Calculations with PBE in VASP 6.6.1 are used to find the biaxial strain in the (0001) plane that gives Mg8TeSe3S4 (P3m1) a mean nearest-neighbour distance of 2.519 Å, with a tolerance of 0.001 Å. Runs are available at 0, +0.75, +1.5 and +2.25 % and at no intermediate or further settings.

A first run at +2.25 % results in 2.534 Å.

Because stretching a crystal usually moves its atoms apart, a value that is too high indicates which side to search. The next setting was +1.5 %, and the result was 2.529 Å.

A linear estimate from the last two results gives about 0.00 %. The closest setting that can be used is 0 %, and it gives 2.519 Å.

This is within the tolerance, so the search ends after three runs.